# Finding the pressure that gives Ge4TeSe3 (R3m) a target volume per atom

This section finds the pressure that gives Ge4TeSe3 (R3m) a volume per atom of 20.44 Å³. The tolerance is 0.10 Å³. PBEsol calculations in VASP are used. The choice of setting is limited to 0, 2, 4 and 8 GPa.

The first run, at 2 GPa, gives 22.24 Å³. The last result is too high, and pressure lowers the volume per atom. The next setting is 4 GPa. It yields 21.53 Å³. From a straight line through the last two points, the target lies at about 7.1 GPa. The run at 8 GPa gives 20.48 Å³. That is close enough to 20.44 Å³. No further runs are needed.

The table below lists all runs in the order they were made.

\begin{tabular}{lr}
\hline
pressure (GPa) & volume per atom (Å³) \\
\hline
2 & 22.24 \\
4 & 21.53 \\
8 & 20.48 \\
\hline
\end{tabular}